This section asks what share of Ag replaced by Cu brings the mean nearest-neighbour distance of Ag4SO (P-43m) to 2.028 Å. A tolerance of 0.010 Å applies, and the calculations use PBE in the unnamed plane-wave code. The accessible settings are limited to 0, 25, 50, 75 and 100 %.

Starting at 100 %, the calculation returns 1.910 Å. The first run used an extreme setting, and its value was too low. Only settings on one side therefore remain. The next run uses 50 %. It gives 1.987 Å. A straight line through the last two runs reaches the target at about 23 %. The nearest available setting is 25 %, which gives 2.021 Å. This result is within the tolerance. No further run is needed.